For Zr3HfSe8 (C2/m), we look for the strain along [100] under uniaxial stress that gives a density of 5.64 g/cm³ within 0.01 g/cm³, using PET-OMat-S calculations in UPET. The setup permits runs at -1.2, 0, +1.2 and +2.4 %. No intermediate or further settings enter the calculation.

Starting at 0 %, we find 5.68 g/cm³.

So far the value is too high. We know that stretching a crystal usually lowers its density. The next run therefore uses +1.2 % and returns 5.64 g/cm³.

We accept +1.2 %, which gives 5.64 g/cm³ and thus meets the target after two runs.